Screening crystals of space group P-43m for a target value of the volume per atom

Among 12 crystals of space group P-43m, one is sought whose volume per atom equals 27.5 Å³ within 0.5 Å³. The candidates are calculated one after the other with LDA in SIESTA.

For each candidate, the already known mean atomic mass is listed below.

```
candidate  mean atomic mass (u)
Ca4Cl5F3                  32.88
Ga4BiSb3                 106.64
Mg3CdTe4                  86.97
MgZn7Si4                  49.53
Si5Ge3                    44.79
GaAl3As4                  56.29
In4AsN3                   72.03
TaCu3S4                   62.48
Al3InAs4                  61.93
Zn3CuS4                   48.49
LiZnN                     28.78
Cu3AgI4                  100.76
```

Earlier results for crystals of space group P-43m show that those with a higher mean atomic mass mostly have a larger volume per atom. This guides the choice of candidates.

Starting with Ca4Cl5F3, the calculated volume per atom is 19.5 Å³.

The value is too low. Taking TaCu3S4 next, whose mean atomic mass is 62.48 u and thus higher, gives 19.4 Å³.

The rule of thumb fails for TaCu3S4, whose result moved away from the target. The mean atomic mass is thus not decisive on its own, and further candidates are calculated. To raise the result, the search moves to a higher mean atomic mass: Cu3AgI4, with 100.76 u, gives 27.6 Å³.

As this agrees with the target value of 27.5 Å³ within the tolerance, this crystal is the one sought.